Which pressure gives HgPbS2 (R-3m) a lattice parameter c of 18.687 Å, within 0.040 Å? We answer this with PET-OMAD-S calculations in UPET. Here the calculation accepts only a few settings, namely 0, 2, 4, 6 and 8 GPa.

A first calculation at 0 GPa gives 19.298 Å. So far the result is too high. We know that pressure usually shortens the lattice parameters. This points us to 4 GPa, and the run there gives 18.876 Å. If we draw a straight line through the last two results, it hits the target near 5.8 GPa. At 6 GPa, the nearest setting, we obtain 18.674 Å. This result meets the target within the tolerance, and the search ends.